**Identifying a crystal with the required minimum direct gap among crystals of three elements**

Among 8 crystals of three elements, which one has a minimum direct gap of 0.732 eV, to within 0.040 eV? Candidates are calculated one after the other with PBEsol in VASP.

The following table gives the mean nearest-neighbour distance of each candidate, taken from previous calculations.

```
candidate  structure  mean nearest-neighbour distance (Å)
LiAlTe2          R3m                                 2.58
Sr2ZnN2       I4/mmm                                 2.10
ZnSnO3          Pnma                                 2.02
Cd2SeS        Pmc2_1                                 2.55
CdSnO2          I4mm                                 2.17
GaCuO2      P6_3/mmc                                 1.88
ScAlN2         I-42d                                 1.96
Sn3TeSe5        P31m                                 2.73
```

The selection of candidates is guided by earlier results for crystals of three elements, in which a larger mean nearest-neighbour distance mostly goes with a smaller minimum direct gap.

The first calculation is carried out for ZnSnO3 and yields a minimum direct gap of 1.248 eV. This is too high, so a crystal with a larger mean nearest-neighbour distance is chosen next: Sr2ZnN2, with a mean nearest-neighbour distance of 2.10 Å. It gives 0.769 eV. At 0.769 eV, the value for Sr2ZnN2 is sufficiently close to 0.732 eV, completing the search after two runs.